It is to be determined at which thickness of a film with (11-20) faces the surface energy of ZnSiCS (R3m) is 0.73 J/m², with a tolerance of 0.02 J/m². PET-OMat-S calculations in UPET are used for this. Only the settings 4.9, 6.6, 8.2 and 9.9 Å are available for the runs.

A first run was made at 6.6 Å, giving 0.76 J/m². As the value is too high and the direction could not yet be judged, a second run was carried out at 4.9 Å. A value of 0.99 J/m² was obtained. Since the last step moved away from the target, a run on the other side, at 8.2 Å, was made and gave 0.72 J/m². This agrees with the target of 0.73 J/m² within the tolerance. The search is therefore completed, after three runs.